Calculations with PET-OMAD-S, run in UPET 0.3.1, can tell us at which biaxial strain in the (0001) plane the density of TiMoN2 (P6_3/mmc) comes to 7.583 g/cm³, within a tolerance of 0.020 g/cm³. It helps to keep in mind that the calculations cover just -2, -1, 0, +1 and +2 %, and nothing beyond these settings.

The search opens at 0 %, with a result of 7.454 g/cm³. The value so far is too low. Since stretching a crystal usually lowers its density, the next setting to try is -1 %, on the side this points to. It gives 7.574 g/cm³. The target of 7.583 g/cm³ has now been reached closely enough, and the search finishes after two runs.